## Finding a wanted density of states near the Fermi level among crystals that contain niobium

Among 10 crystals that contain niobium, I wanted to find one with a density of states near the Fermi level of 0.77 states/eV per atom, allowing 0.02 states/eV per atom. Rather than calculating all of them, I computed the density of states near the Fermi level with PW91 in PySCF for one candidate after another. The geometries come from an earlier relaxation with PBEsol.

I list here the mean atomic mass of the candidates, a quantity already available for all of them.

| candidate | mean atomic mass (u) |
|---|---|
| TiNbCN (P4/mmm) | 41.7 |
| NbP (WC type) | 61.9 |
| NbP (zinc blende) | 61.9 |
| NbCrN2 (P4/mmm) | 43.2 |
| Nb2V2SiGe (P4mm) | 64.7 |
| NbP (rock salt) | 61.9 |
| NbCrPb (P-62m) | 117.4 |
| NbCrSi (P-62m) | 57.7 |
| NbCrGe (P-62m) | 72.5 |
| Sr2ZrNbO6 (P4/mmm) | 45.5 |

For crystals that contain niobium, previous results indicate that the density of states near the Fermi level is mostly higher when the mean atomic mass is higher. This tells me which candidate to take next. I began with NbP (WC type), for which the density of states near the Fermi level comes out as 0.29 states/eV per atom. As the value is too low, I went on to NbCrPb, whose mean atomic mass of 117.4 u is higher. The calculation gives 0.78 states/eV per atom. This crystal is the one sought, and two runs were enough to find it.